The aim is to locate the biaxial strain in the (001) plane for which MnFe5Ni6 (P4/mmm) has a volume per atom of 10.49 Å³, accurate to 0.02 Å³, and VASP 6.6.1 calculations at the PBEsol level serve this purpose. In practice this question can only be addressed at -3, -2, -1 and 0 %, since these are the only settings at which runs are possible.

The opening run is made at 0 % and returns 10.71 Å³. The result so far was too high, and since stretching a crystal usually gives it more volume, the next run used -2 %, which gave 10.48 Å³. This lies within the tolerance, and the search ended there. Between the calculated settings, exactly 10.49 Å³ would correspond to roughly -1.91 %.